Which of 12 crystals that contain copper reaches a formation energy of −1.878 eV/atom, within 0.070 eV/atom? To answer this, I computed the formation energy of one candidate at a time with r2SCAN in the unnamed code. The following table gives the previously calculated mean nearest-neighbour distance for each candidate.

| candidate | structure | mean nearest-neighbour distance (Å) |
|---|---|---|
| LiIn2CuTe4 | I-4 | 2.6686 |
| AlCuMo | Imma | 2.5340 |
| CuGeAsTe | R3m | 2.4382 |
| Cu2AgSbSe4 | I-42m | 2.4588 |
| Cu7Pd | Fm-3m | 2.5661 |
| CuSiO3 | Imm2 | 1.8100 |
| LiTi4CuS8 | F-43m | 2.3271 |
| AlGaCu2O4 | R-3m | 1.8777 |
| AlCuPbAs2 | Pmmm | 2.6311 |
| ZnCu2SiSeS3 | Cm | 2.2276 |
| Sr3Cu2PbO6 | P-1 | 2.1356 |
| Ga3CuAs2Se2 | P-4m2 | 2.4270 |

I chose candidates using a trend seen in earlier results for crystals that contain copper: those with a larger mean nearest-neighbour distance mostly also have a higher formation energy. I started the search with CuGeAsTe, whose formation energy came out as −0.055 eV/atom. The value exceeds the target. I therefore chose a candidate with a smaller mean nearest-neighbour distance, namely CuSiO3 (1.8100 Å), and obtained −1.875 eV/atom. This matches the target of −1.878 eV/atom within the tolerance, so the search ended here after two runs.